# NbCo3 (Cu3Au type): setting the volume per atom by biaxial strain in the (001) plane

We want to know at what biaxial strain in the (001) plane the volume per atom of NbCo3 (Cu3Au type) comes to 11.177 Å³, give or take 0.020 Å³. To find out, we run PBEsol in Quantum ESPRESSO. The settings we are able to run are -3, -2, -1 and 0 %, and no others.

At 0 %, our first calculation gives 11.526 Å³. The result so far is too high. Since stretching a crystal usually gives it more volume, the next run uses -1 %, which gives 11.405 Å³.

A straight line through the last two runs reaches the target at about -2.9 %. The nearest setting available is -3 %, which gives 11.168 Å³. The result lies within the tolerance, which completes the search.